We want to find the biaxial strain in the (0001) plane that brings the volume per atom of WMoSe2S2 (P-6m2) to 17.321 Å³, give or take 0.070 Å³, using GFN1-xTB in tblite 0.8.0. Runs can be done at -4.5, -3, -1.5 and 0 %, but not at any setting in between or beyond.

At 0 %, the first result is 18.209 Å³. The current result is too high. Given that stretching a crystal usually gives it more volume, the setting −3 % is the sensible next step, and it yields 17.284 Å³. That falls close enough to 17.321 Å³, and the search is done. Interpolation between the runs places exactly 17.321 Å³ at about −2.88 %.